To find a crystal with a band gap of 1.172 eV within 0.100 eV among 11 crystals that contain zinc, candidates are calculated one after another with PBEsol in GPAW. The calculations rest on structures relaxed earlier with PBE.

The mean atomic mass of each candidate is already known and listed below.

```
candidate     structure  mean atomic mass (u)
YZnAsO           P4/nmm                  61.3
ZnS         zinc blende                  48.7
Zn4P2S           P4/mmm                  50.8
MgZnCdTe3          P3m1                  97.5
Zn2SiO4           I-42d                  31.8
ScZn2CuSe4        I-42m                  69.4
Mn2ZnCdS4            Pm                  52.0
ZnS           NiAs type                  48.7
ZnBeO2               Cm                  26.6
Mn2ZnPd          P4/mmm                  70.4
MgZnSeS            Pmm2                  50.2
```

Among crystals that contain zinc, a higher mean atomic mass mostly goes with a smaller band gap, according to earlier results. The search uses this trend to pick the next candidate.

The search opens with Mn2ZnPd, at 0.000 eV. A value that is too low calls for a lower mean atomic mass, so ZnS (zinc blende), whose mean atomic mass is 48.7 u, is calculated next, giving 1.880 eV. The last two results, taken along a straight line, suggest a mean atomic mass of roughly 56.9 u. Among the candidates left, YZnAsO with 61.3 u is the closest match and gives 1.142 eV. With this result the crystal sought is found, and no further candidates are examined.